We determine the biaxial strain in the (110) plane at which the volume per atom of KIn2PC (P4mm) reaches 24.659 Å³, within 0.050 Å³, using r2SCAN calculations in VASP 6.6.1. Calculations are available only at -2.25, -1.5, -0.75 and 0 %.

A first run at 0 % returns 25.570 Å³. It is known that stretching a crystal usually gives it more volume. As the result was too high, the search moved to -0.75 % and obtained 25.257 Å³. Drawing a straight line through the last two results gives about -2.18 % for the target. At -2.25 %, the nearest setting available, the result is 24.632 Å³. The result meets the target of 24.659 Å³ within the tolerance, ending the search after three runs.